Search among 10 crystals of space group P6_3mc for a formation energy of −0.426 eV/atom, within 0.070 eV/atom. Method: PBE+U in VASP 6.6.1, one candidate per run. Earlier calculations give the following values of volume per atom for the candidates.

```
candidate    volume per atom (Å³)
Na2Mn3RuO8                   11.8
Na3NiAg3O4                   16.5
Li2Cr3TeO8                   10.9
Rb3K3NiO4                    20.8
Gd8CoHg3                     27.8
LiEuPb                       28.9
Sr3MnIr2O9                   13.2
ZnCr3CdO8                    11.7
Li4Eu4GaSn3                  27.2
Eu4I6O                       35.8
```

For crystals of space group P6_3mc, earlier results indicate that volumes per atom and formation energies mostly rise together. Candidates are chosen accordingly.

First candidate: Gd8CoHg3. Its formation energy is −0.285 eV/atom. Above target. Li4Eu4GaSn3, whose volume per atom is smaller at 27.2 Å³, gives −0.449 eV/atom. This crystal satisfies the search for −0.426 eV/atom. Total: two runs.